## Finding the pressure that gives CaZrO3 (cubic perovskite) a target density

The target is a density of 4.242 g/cm³ (within 0.005 g/cm³) for CaZrO3 (cubic perovskite). Calculations with rigid-ion Morse in LAMMPS 22 Jul 2025 locate the required pressure. Runs are available at 0, 1.5, 3 and 4.5 GPa and at no intermediate values.

We start at 1.5 GPa and obtain 4.278 g/cm³. The value so far is too high. Since pressure raises the density, the next run uses 0 GPa and gives 4.244 g/cm³. Since this matches the target of 4.242 g/cm³ within the tolerance, no further runs are needed.